Which of 9 crystals that contain oxygen has a Young's modulus of 200.7 GPa, within 8.0 GPa? We calculate the Young's modulus one candidate at a time with SevenNet-l3i5 in SevenNet 0.13.0.

For each candidate, we already know the formation energy from previous calculations. The table collects these values.

```
candidate                  formation energy (eV/atom)
MgZnSn2O6 (R3)                                  -1.80
Al3In2CuO8 (Cm)                                 -2.13
TiTeO4 (Cmmm)                                   -1.88
Mg2AlGa3O8 (R-3m)                               -2.34
Ca2TaAlO6 (P4/mmm)                              -2.99
BaSr5GaBiO2 (P4/mmm)                            -1.42
CdSbO3 (R3)                                     -1.21
LaAlO3 (cubic perovskite)                       -3.31
HfIn2CdO6 (P-6m2)                               -1.80
```

The choice of candidates follows earlier results for crystals that contain oxygen, in which those with a higher formation energy mostly show a lower Young's modulus.

For LaAlO3, the first candidate, we get 285.1 GPa.

The result is too high. Next comes Mg2AlGa3O8, whose formation energy is higher at -2.34 eV/atom, and it yields 196.4 GPa.

That makes this crystal the one we want, and we stop here.